SiC (wurtzite) and share of C replaced by Ge: a step-by-step search for a wanted mean nearest-neighbour distance

The task is to find the share of C replaced by Ge at which SiC (wurtzite) has a mean nearest-neighbour distance of 1.930 Å, give or take 0.020 Å. We use LDA in the unnamed plane-wave code and try one setting after another. Only 0, 25, 50, 75 and 100 % are available as settings for the runs, and any answer must be chosen from among them.

The first run is made at 100 % and gives a value of 2.375 Å. Since the first run sat at the edge of the available settings and its value was too high, all remaining candidates lie on one side. Of these, 75 % comes next, and it gives 2.189 Å. A linear estimate from the last two runs points to roughly 40 %. The nearest setting we can use is 50 %, which gives 2.018 Å. The value moved toward the target without reaching it, so we take a further step to 25 %. The result is 1.933 Å. This is close enough to 1.930 Å to count as a match, so no further runs are needed. In total we made four runs.